The Debye temperature of crystals that contain tin and the choice of a candidate

Here the task is to find, among 8 crystals that contain tin, a crystal with a Debye temperature of 347 K, within 10 K. The Debye temperature is calculated in SevenNet 0.13.0 with SevenNet-l3i5, candidate by candidate.

The volume per atom of every candidate is known from previous calculations and is collected in the following table.

| candidate | volume per atom (Å³) |
|---|---|
| Hf4Si2GeSnO16 (P-4m2) | 11.810 |
| Zr10AlSi6Sn (P-31m) | 18.940 |
| CuAu5Sn6 (P-3m1) | 23.099 |
| CaSc2SnO6 (R-3) | 13.588 |
| Cu2HgSnTe4 (Aem2) | 31.058 |
| Si3Ge2Sn (P3m1) | 23.701 |
| Ba3Nb2SnO9 (Cmmm) | 14.572 |
| SiSn3C4 (P-43m) | 14.714 |

Previous results for crystals that contain tin show volume per atom and Debye temperature mostly moving in opposite directions, those with a larger volume per atom having a lower Debye temperature. This guides the selection.

1. For Ba3Nb2SnO9, the first candidate, the calculated Debye temperature is 460 K.
2. Since the value is too high, CuAu5Sn6 is chosen next for its larger volume per atom of 23.099 Å³. It yields 140 K.
3. The last two results, joined by a straight line, point to a volume per atom of about 17.583 Å³. The next candidate is Zr10AlSi6Sn, whose volume per atom of 18.940 Å³ comes closest, and it gives 340 K.

With this result the search is complete after three runs, and this crystal is the one sought.